# Finding a suitable minimum direct gap among sheets that contain tellurium

The task was to find which of 11 sheets that contain tellurium had a minimum direct gap of 0.53 eV, within 0.05 eV. The minimum direct gap was calculated with LDA in SIESTA for one candidate at a time.

Before the search, the mean nearest-neighbour distance of each candidate was collected from earlier calculations:

```json
[
  {"candidate": "BaIn2Te4", "form": "single layer", "mean nearest-neighbour distance (Å)": 3.03},
  {"candidate": "Sb2TeSe2", "form": "2 layers", "mean nearest-neighbour distance (Å)": 2.91},
  {"candidate": "MoTeS", "form": "single layer", "mean nearest-neighbour distance (Å)": 2.51},
  {"candidate": "Bi2Te2Se", "form": "3 layers", "mean nearest-neighbour distance (Å)": 3.05},
  {"candidate": "Ga3In3Te2Se4", "form": "single layer", "mean nearest-neighbour distance (Å)": 2.54},
  {"candidate": "HfPtTe2Se2", "form": "single layer", "mean nearest-neighbour distance (Å)": 2.60},
  {"candidate": "InSbTe2Se", "form": "single layer", "mean nearest-neighbour distance (Å)": 2.89},
  {"candidate": "GeBi2Te4", "form": "2 layers", "mean nearest-neighbour distance (Å)": 3.01},
  {"candidate": "BaBi2Te4", "form": "single layer", "mean nearest-neighbour distance (Å)": 3.16},
  {"candidate": "GaIn3Te2Se2", "form": "single layer", "mean nearest-neighbour distance (Å)": 2.63},
  {"candidate": "GaInTeSe", "form": "single layer", "mean nearest-neighbour distance (Å)": 2.60}
]
```

Earlier results for sheets that contain tellurium showed that those with a larger mean nearest-neighbour distance mostly had a smaller minimum direct gap, and this was used to guide the choice of candidates.

First, InSbTe2Se was calculated, giving a minimum direct gap of 0.93 eV. This was too high, so a crystal with a larger mean nearest-neighbour distance was chosen next: Bi2Te2Se, whose mean nearest-neighbour distance was 3.05 Å. It gave 0.37 eV. The last two results, joined by a straight line, pointed to a mean nearest-neighbour distance of about 3.00 Å. The next candidate was therefore GeBi2Te4, with 3.01 Å, and it gave 0.56 eV. This identified the crystal that had been sought, so no more candidates were checked.